This study addressed the biaxial strain in the (001) plane required for a volume per atom of 9.84 Å³ in NbVN2 (Pmm2), within 0.02 Å³. The volume per atom was calculated with PBEsol using CP2K 2026.2. Only the settings 0, +0.75, +1.5 and +2.25 % were available for the calculations.

At 0 %, the initial run resulted in 9.59 Å³. It is known that stretching a crystal usually gives it more volume. As the current value was too low, +0.75 % was tried next and yielded 9.70 Å³. Drawing a straight line through the last two points gave an estimate of about +1.70 %. The nearest available setting was +1.5 %, which gave 9.80 Å³. Continuing in the same direction beyond the last setting, a run at +2.25 % gave 9.91 Å³. No setting satisfied the tolerance. The target of 9.84 Å³ fell between the results for +1.5 % and +2.25 %, which are neighbours among the available settings. +1.5 % gave the nearest value, 9.80 Å³. A straight-line interpolation between the two results reached the target at about +1.77 %.

The following table records every run described above, in chronological order.

| strain (%) | volume per atom (Å³) |
|---|---|
| 0 | 9.59 |
| 0.75 | 9.70 |
| 1.5 | 9.80 |
| 2.25 | 9.91 |